**The volume per atom of Sr2HfSnO6 (C2/m) as a function of pressure**

We search for the pressure that brings the volume per atom of Sr2HfSnO6 (C2/m) to 12.5 Å³, with a tolerance of 0.1 Å³. Each run uses PBEsol in VASP. Only the settings 0, 4, 8 and 12 GPa are available for runs.

The search begins at 0 GPa, with a result of 13.4 Å³. The value so far is too high. Since pressure lowers the volume per atom, the next run uses 4 GPa. It gives 13.0 Å³. From the last two runs, a linear estimate gives roughly 9.0 GPa. The nearest setting is 8 GPa, with a result of 12.8 Å³. The last two runs define a line that meets the target near 14.0 GPa. Running at 12 GPa, the nearest setting, gives 12.5 Å³. The result lies within the tolerance, and the target of 12.5 Å³ is met after four runs.